The minimum direct gap of ScGaCu2O4 (P-3m1) should come to 1.501 eV, within 0.004 eV. I searched for the strain along [0001] under uniaxial stress that does this, using LDA in CP2K. Before these runs, the structures were relaxed with a different method, PBEsol. We can only run it at -1.6, -0.8, 0, +0.8 and +1.6 %.

I started at +0.8 %. That gave 1.528 eV. That is too high. One run doesn't tell which way to go, so I ran a second one at 0 %. It gave 1.550 eV. A linear estimate from the last two runs puts the target near +1.78 %. I used +1.6 %, the closest setting available. The result was 1.502 eV. This lies within the tolerance of the target. The search took three runs.